Determining the biaxial strain in the (110) plane needed for a given mean nearest-neighbour distance of MgO (rock salt)

Here the aim is to adjust the biaxial strain in the (110) plane until the mean nearest-neighbour distance of MgO (rock salt) comes within 0.001 Å of 2.113 Å. Each run is a calculation with PBEsol in Quantum ESPRESSO. It should be kept in mind that runs are possible at 0, +1.2, +2.4 and +3.6 % and at no other settings.

To begin with, we try +2.4 %, and the result is 2.122 Å. The current value is too high. From physics we expect the following: stretching a crystal usually moves its atoms apart. Following this, we continue with 0 % and obtain 2.105 Å. Assuming a straight line through the two most recent points, we expect the target at about +1.1 %. The run at +1.2 %, the nearest available setting, gives 2.113 Å. Since this value is close enough to the target of 2.113 Å, the search is complete. It took three runs.